Search among crystals of space group Immm for a given volume per atom

The question here is which of 10 crystals of space group Immm has a volume per atom of 15.6 Å³, within 0.4 Å³. I calculated the volume per atom for one candidate at a time with PBE in VASP. For all candidates the mean atomic mass is known beforehand, as shown here.

```
candidate    mean atomic mass (u)
Lu3Fe4Sn4                   111.2
Li2PdO2                      30.5
Tm3Mn4Si4                    76.3
Tm3FeCo2Si6                  70.8
Sc3SN2                       32.5
Tm3Ni4Ge4                    93.8
Sc3S2N                       35.5
Y3Ni4Ge2Sn2                  80.4
ZrMo4N5                      54.5
MgPb2TeSe2                  120.7
```

In earlier results for crystals of space group Immm, those with a higher mean atomic mass mostly had a larger volume per atom. I relied on this when choosing the next candidate.

I began with Tm3Mn4Si4, which gave 16.5 Å³.

The value was too high. Tm3FeCo2Si6 has a lower mean atomic mass (70.8 u) and gave 15.4 Å³.

This crystal is the one that was sought, and the search ended after two runs.